Task: among 10 crystals that contain ruthenium, find one whose density of states at the Fermi level is 0.36 states/eV per atom, within 0.02 states/eV per atom. The density of states at the Fermi level comes from PBEsol calculations in CP2K, done one at a time. The candidates and their known mean atomic masses are as follows.

```
candidate  structure  mean atomic mass (u)
RuWSi3Ge        P4mm                  73.6
Ga2CoRu       P4/mmm                  74.9
Ir3RuSn4          R3                 144.1
V4CoRu        P4/mmm                  60.6
CoRuSi4       P4/mmm                  45.4
Ta4CoRu       P4/mmm                 147.3
CoPtRuSi6       I4mm                  58.2
CoNiRuSi6       I4mm                  43.0
CoIrRuSi6       I4mm                  57.9
Sr2ZrRuO6       I4/m                  46.4
```

Among crystals that contain ruthenium, a higher mean atomic mass mostly goes with a higher density of states at the Fermi level, according to earlier results. The search uses this as a guide.

The search starts with Ga2CoRu, which gives 0.53 states/eV per atom. The value lies above the target, so the next candidate needs a lower mean atomic mass. CoPtRuSi6, with 58.2 u, gives 0.37 states/eV per atom. This crystal is the one that was looked for, and the search ends after two runs.